Matching a required formation energy within crystals that contain potassium

There are 12 crystals that contain potassium to choose from, and the goal is a formation energy of −2.263 eV/atom within 0.100 eV/atom. Candidates are calculated in turn with PBEsol in VASP. The volume per atom of each candidate is already known from earlier calculations:

```
candidate    structure  volume per atom (Å³)
K2LiVS4           Fddd                  24.9
K2FeAgF6         Fm-3m                  15.6
KLaHf2O6          Pmm2                  13.6
RbKNiF6          F-43m                  15.6
KNa5P2           P-6m2                  25.3
KTiSeO            Pmm2                  23.2
K2La2BiSb         Imm2                  35.5
KNa2TaNb2O9         Pm                  12.5
K4HgAsP            R3m                  36.1
KCu3S2            C2/m                  17.2
CsKCa2As2         Pmmm                  37.3
KFe2Sb2         I4/mmm                  22.3
```

The choice follows a trend seen in earlier results for crystals that contain potassium: those with a larger volume per atom mostly have a higher formation energy as well.

For K2LiVS4, the first candidate, the result is −1.170 eV/atom.

The last result lies above the target. Going to a smaller volume per atom, the choice is K2FeAgF6 with 15.6 Å³, giving −2.204 eV/atom.

This is close enough to −2.263 eV/atom, and the search ends here after two runs.